## Searching crystals of space group P6_222 for a target effective electron mass

The goal is a crystal with an effective electron mass of 0.22 mₑ, within 0.04 mₑ. The candidates are 10 crystals of space group P6_222. We compute them one after another with r2SCAN in VASP 6.6.1. Previous calculations provide the band gap for all candidates. The table below collects them.

| candidate | band gap (eV) |
|---|---|
| SiSe2 | 1.3 |
| CO2 | 6.9 |
| GeS2 | 1.3 |
| GeSe2 | 0.4 |
| TiO2 | 3.9 |
| SiS2 | 2.4 |
| SiO2 | 6.3 |
| BeF2 | 8.9 |
| ZnF2 | 4.8 |
| SnO2 | 2.6 |

Earlier results for crystals of space group P6_222 show that a larger band gap mostly goes with a larger effective electron mass. This trend guides the choice of candidates. The search begins with GeSe2. Its effective electron mass is 0.09 mₑ. Since the value is below the target, we try SiSe2, with a larger band gap of 1.3 eV. This gives 0.20 mₑ. This crystal is therefore the one sought, and the search ends.